This part looks for a crystal among 8 crystals that contain silicon whose effective electron mass is 0.431 mₑ, with a tolerance of 0.008 mₑ. Candidates are calculated one after the other with revPBE, using SIESTA. Before these calculations, the crystal structures were relaxed with r2SCAN, which is another method. The following table shows the band gap of the candidates, which is known from earlier calculations.

```
candidate  structure  band gap (eV)
Na2ZnSiO4         Pc           3.61
Si9C             I-4           0.79
SiO2        P4_12_12           5.99
Si3GeO8           C2           5.04
SiGeO4        C222_1           4.58
Si5Ge7P16         P1           0.39
Si5Ge7N16         P1           3.56
SiGe3O8           C2           3.97
```

Previous results for crystals that contain silicon indicate that the effective electron mass is mostly larger where the band gap is larger. This relation guided the search.

The first candidate is Si9C, and its effective electron mass comes out as 0.266 mₑ. This is too low, so the next candidate has a larger band gap: Na2ZnSiO4, with 3.61 eV. It gives 0.432 mₑ. This matches the target of 0.431 mₑ within the tolerance, so the search among the crystals ends here.